This search looks for the share of Y replaced by Sc that brings the Drude plasma energy of YSb (rock salt) to 2.53 eV. A deviation of up to 0.02 eV is accepted. All runs use PBE in VASP. Calculations could be carried out at 0, 33.3, 66.7 and 100 % and at no other settings.

At 100 %, the calculation yields 2.87 eV. Since the first setting lies at one end of the range, a result that is too high leaves only one side open. The search moves to 66.7 %. This run gives 2.71 eV.

Fitting a straight line to the last two runs points to about 29 %. We take 33.3 % as the nearest option. The result is 2.59 eV. The direction was right, but the step was too small. A run at 0 % goes further and yields 2.52 eV. The result is within the tolerance. No further runs are needed.